The biaxial strain in the (100) plane is sought at which Zr3HfO8 (C222) has a volume per atom of 14.681 Å³, to within 0.020 Å³. The volume per atom is calculated with PBE using CP2K. Calculations are available only at the following settings: -1.5, 0, +1.5 and +3 %.

A first calculation at +3 % gives 14.826 Å³.

It is known that stretching a crystal usually gives it more volume. As the value was too high, the search moved to +1.5 %, and the result was 14.685 Å³.

This is within the tolerance, and the search was stopped after two runs.